How to find the strain along [111] under uniaxial stress that gives Be2C (antifluorite) a wanted minimum direct gap

Our question is simple to state: what strain along [111] under uniaxial stress brings the minimum direct gap of Be2C (antifluorite) to 4.380 eV, to within 0.010 eV? Calculations with TPSS in Quantum ESPRESSO 7.5 will tell us. The geometry of each crystal comes from an earlier relaxation with r2SCAN, a separate method. Runs are available at -2.25, -1.5, -0.75 and 0 % and at no other settings.

We start at -0.75 % and get 4.521 eV. That is too high. With one run we cannot yet tell which way to go, so we try 0 % next and get 4.588 eV. The straight line through our last two points crosses the target near -2.33 %. Running at -2.25 %, the closest setting, gives 4.382 eV. This is within the tolerance of the target, so the search ends here after three runs.